The question here is at which biaxial strain in the (111) plane the in-plane stress of BaS (rock salt) reaches 0.70 GPa, within 0.10 GPa. It is answered with PET-OMat-S calculations in UPET. Calculations for this entry are available only at -1.5, -0.75, +0.75 and +1.5 %.

The opening run is made at -1.5 % and comes out at -1.06 GPa.

The value so far is too low, and since more stretching needs more tensile stress, the next setting to try is +0.75 %, which gives 0.51 GPa.

Since the target has not yet been reached, the search continues in the same direction to +1.5 %, where the result is 1.01 GPa.

The search ends without a setting inside the tolerance. The target of 0.70 GPa lies between the results for +0.75 % and +1.5 %, which are neighbours among the available settings, but both miss it. The closest is +0.75 %, with 0.51 GPa. Interpolating linearly between them places the target at roughly +1.03 %.